The aim here is to find the pressure at which TiMoTe2Se2 (Pm) has a lattice parameter c of 13.04 Å, within 0.01 Å. The lattice parameter c was calculated with PBE+D3(BJ) in GPAW 26.7.0. The setting can take only the values 0, 0.5, 1 and 1.5 GPa, and no other values were available for the calculations.

A first run at 1 GPa gives 12.97 Å.

Our value is too low. We know that pressure usually shortens the lattice parameters, so the next setting to try is 0 GPa, and it yields 13.12 Å.

The linear estimate based on the last two runs is about 0.53 GPa. At 0.5 GPa, the nearest setting available, the result is 13.04 Å.

This is within the tolerance, so the search is complete.